What pressure brings the lattice parameter c of AlAu2 (I4/mmm) to 8.70 Å, within 0.01 Å? This was settled by calculations with PBEsol, using the unnamed plane-wave code. The settings at which runs are possible are limited to 0, 4, 8, 12 and 16 GPa.

A first run was made at 12 GPa and gave 8.62 Å.

It is known that pressure usually shortens the lattice parameters. With the current value too low, the search was therefore moved to 4 GPa, where 8.69 Å was found.

This agrees with the target of 8.70 Å within the tolerance. In total, two runs were made.